Identification of a crystal with the required volume per atom among crystals that contain tellurium

Which of 13 crystals that contain tellurium has a volume per atom of 23.5 Å³, within 0.3 Å³? Candidates are calculated one after another with PBE+D3(BJ) in GPAW.

Each candidate is listed below together with its known mean atomic mass.

| candidate | mean atomic mass (u) |
|---|---|
| CdTe (P3m1) | 120 |
| Sn3TeSe5 (P3m1) | 98 |
| ZrHf3Te4Se2S2 (Cm) | 113 |
| GaInTeSe2 (R3m) | 94 |
| CuTe (Pmmn) | 96 |
| Hf3TiTe4Se4 (P3m1) | 117 |
| NbSnTe4 (P3m1) | 120 |
| GaSbTeSe2 (C2/m) | 95 |
| ZrVTe2Se2 (Pm) | 93 |
| YNbTe2Se2 (P-6m2) | 99 |
| Bi2Sb2Te5Se (Cm) | 138 |
| Re2WMoTe8 (Pm) | 139 |
| Zr3TaTe8 (P2/m) | 123 |

For crystals that contain tellurium, earlier calculations indicate that the volume per atom is mostly larger where the mean atomic mass is higher. Candidates are selected with this in mind.

1. The search starts with Bi2Sb2Te5Se, for which 30.8 Å³ is obtained.
2. Since the value is too high, ZrHf3Te4Se2S2 is calculated next for its lower mean atomic mass of 113 u. The result is 26.1 Å³.
3. A linear estimate from the last two results places the target near a mean atomic mass of 99 u. The closest remaining candidate, YNbTe2Se2 at 99 u, yields 25.4 Å³.
4. This is too high, so a crystal with a lower mean atomic mass is taken next: ZrVTe2Se2, with 93 u. It gives 23.7 Å³.

The crystal sought is thus identified after four runs.